Screening crystals with the zinc-blende structure by longitudinal speed of sound

This search covers 13 crystals with the zinc-blende structure. The target is a longitudinal speed of sound of 5.945 km/s, within 0.200 km/s. We run PBEsol in Quantum ESPRESSO for one candidate at a time. Earlier calculations give the volume per atom of each candidate. The table lists them.

```
candidate	volume per atom (Å³)
GeSn	28.50
AgCl	25.52
BN	5.87
CoN	9.22
CuI	26.15
LiCl	20.13
AuI	32.29
BSb	17.83
BAs	13.65
HgSe	28.74
ZnO	11.78
GeC	11.88
CdTe	34.38
```

Which candidate comes next? For crystals with the zinc-blende structure, earlier results help. A larger volume per atom there mostly means a lower longitudinal speed of sound.

1. For AuI, the first candidate, the longitudinal speed of sound is 2.585 km/s.
2. This is too low. So we pick a crystal with a smaller volume per atom: AgCl, with 25.52 Å³. It gives 3.018 km/s.
3. The result is too low, so we go to a smaller volume per atom. The next candidate is BSb (volume per atom 17.83 Å³). We get 5.984 km/s.

BSb gives 5.984 km/s. This meets the target of 5.945 km/s. It took three runs.